### Choosing the share of Ti replaced by Zr that gives TiCoSb (half-Heusler) a wanted lattice parameter a

This search concerns TiCoSb (half-Heusler) and its lattice parameter a. The target is 5.9980 Å, with a tolerance of 0.0090 Å. The setting to vary is the share of Ti replaced by Zr, and the runs use PBEsol in the unnamed code. Calculations are available only at 0, 25, 50, 75 and 100 %.

A first calculation at 0 % yields 5.8179 Å.
The first run was made at a setting at one end of the range, and its value was too low, so only settings on one side remain. The next run therefore uses 50 %, which gives 5.9268 Å.
A straight line through the last two runs reaches the target at about 83 %. The nearest available setting is 75 %. It gives 5.9761 Å.
The last step went the right way but not far enough. The next run is at 100 %, further on. It gives 6.0221 Å.
The settings 75 % and 100 % are neighbours. The target of 5.9980 Å lies between their results. Neither result is within the tolerance. The closer one comes from 75 %, with 5.9761 Å. A straight line between the two results reaches the target at about 87 %.

The following table collects every run described so far. The rows follow the order of the calculations.

| share replaced (%) | a (Å) |
|---|---|
| 0 | 5.8179 |
| 50 | 5.9268 |
| 75 | 5.9761 |
| 100 | 6.0221 |